**Na3P (P6_3/mmc): biaxial strain in the (0001) plane required for a given mean nearest-neighbour distance**

The question was at which biaxial strain in the (0001) plane the mean nearest-neighbour distance of Na3P (P6_3/mmc) would be 2.8590 Å, with a tolerance of 0.0020 Å. It was answered by runs with r2SCAN in GPAW 26.7.0. At no setting other than -2, -1, 0, +1 and +2 % was a run possible.

A first calculation at 0 % yielded 2.8768 Å. The value so far was too high. Since stretching a crystal usually moves its atoms apart, the next run used -1 %, which gave 2.8679 Å. A linear estimate from the last two runs gave about -2.0 %, and the calculation was therefore made at -2 %, the nearest setting, yielding 2.8593 Å. The result lay within the tolerance around the target of 2.8590 Å, so no further run was made.